For TiAl2Ni (I4/mmm), which strain along [001] under uniaxial stress gives a maximum atomic spin moment of 0.690 μB, within 0.004 μB? Each run is a PBE calculation in the unnamed code. Runs can be made only at 0, +1.5, +3 and +4.5 %. Settings in between cannot be run.

The search begins at 0 %, with a result of 0.677 μB.

A value that is too low at an end setting leaves one direction open. The search takes that direction. +3 % gives 0.726 μB.

Draw a straight line through the last two results. It meets the target at roughly +0.8 %. Next run: +1.5 %, giving 0.691 μB.

The result is close enough to the target 0.690 μB. No further run is needed.